We look among 8 films with (010) faces that contain antimony for one with a surface energy of 0.731 J/m², within 0.010 J/m². The surface energy is calculated with PET-MAD-S 1.6+D3(BJ) in UPET, one candidate after another.

As a starting point, earlier calculations supply the mean nearest-neighbour distance of each candidate, summarised below.

| candidate | crystal structure | film | mean nearest-neighbour distance (Å) |
|---|---|---|---|
| Al2GaBSb2As2(010) | Cm | 6.0 Å | 2.31 |
| Sb2Te2Se(010) | Cm | 8.4 Å | 2.70 |
| In3Sb2P(010) | Imm2 | 6.7 Å | 2.65 |
| Li3Zn2SbO6(010) | C2/m | 9.0 Å | 1.99 |
| Al5SbAs3P(010) | Imm2 | 6.1 Å | 2.43 |
| ZnCdSb3I(010) | Cc | 10.0 Å | 2.73 |
| AlGa2Sb2As(010) | Imm2 | 8.6 Å | 2.54 |
| Al2Ga3InSb6(010) | Cm | 6.6 Å | 2.65 |

The search is guided by a trend seen in earlier results for films with (010) faces that contain antimony, namely that those with a larger mean nearest-neighbour distance mostly have a lower surface energy.

1. For ZnCdSb3I(010), the first candidate, the calculation yields 0.714 J/m².
2. Too low. Following the rule of thumb, we move to a smaller mean nearest-neighbour distance and calculate In3Sb2P(010) (2.65 Å), which gives 0.617 J/m².
3. For In3Sb2P(010) the value has moved the wrong way, although the mean nearest-neighbour distance suggested otherwise. This is a reminder that the mean nearest-neighbour distance is only a rough guide, and the search continues. To raise the value, the next candidate is AlGa2Sb2As(010), with a smaller mean nearest-neighbour distance, namely 2.54 Å. Its result is 0.737 J/m².

This value lies within the tolerance of the target, so this crystal is the one we were looking for.